Question: which pressure gives AlBN2 (P-6m2) a band gap of 2.05 eV, to within 0.02 eV? Runs with the unnamed code at the rVV10 level settle it. We can run at 0, 2, 4 and 6 GPa and at no other setting.

A first calculation at 0 GPa yields 2.35 eV. With the first run at an extreme setting and its value too high, the search can only continue to one side. 4 GPa gives 2.06 eV. This lies close enough to the target of 2.05 eV, and the search is complete after two runs.